Let's search 13 crystals that contain hafnium for one whose band gap comes to 2.166 eV, within 0.100 eV, calculating one candidate at a time with PBE in the unnamed plane-wave code.

From earlier calculations we already know the formation energy of each candidate:

```
candidate            formation energy (eV/atom)
BaSrHfPbO6 (F-43m)                       -2.464
HfTaNb2C3 (R3m)                          -0.652
Hf5Ge3 (P6_3/mcm)                        -0.669
HfTa2C3 (Immm)                           -0.793
HfTi3O8 (I4/mmm)                         -2.875
BaSrHfSnO6 (Pmmm)                        -2.747
KLaHf2O6 (Imm2)                          -3.210
HfWSi2 (Pmc2_1)                          -0.314
Zr3Hf2NbC3N3 (P31m)                      -1.141
HfTi2Pb3O9 (P4mm)                        -2.361
Hf2TiSnO8 (P2)                           -2.859
Hf5TiN6 (P-3m1)                          -1.655
KLaHf2O6 (Pmm2)                          -3.226
```

Here is what guides the choice: among crystals that contain hafnium, a higher formation energy mostly goes with a smaller band gap, going by earlier results. The search opens with HfTaNb2C3, with a band gap of 0.000 eV. Below the target. Next is HfTi2Pb3O9, whose formation energy is lower at -2.361 eV/atom, giving 1.821 eV. From a straight line through the last two results, we'd want a formation energy around -2.685 eV/atom. That points to BaSrHfSnO6 (-2.747 eV/atom), with a result of 3.197 eV. Drawing a straight line through these two points, the target falls near a formation energy of -2.458 eV/atom. Closest among the remaining crystals is BaSrHfPbO6 (-2.464 eV/atom), which gives 2.166 eV. So the search is over, since this crystal is the one being looked for.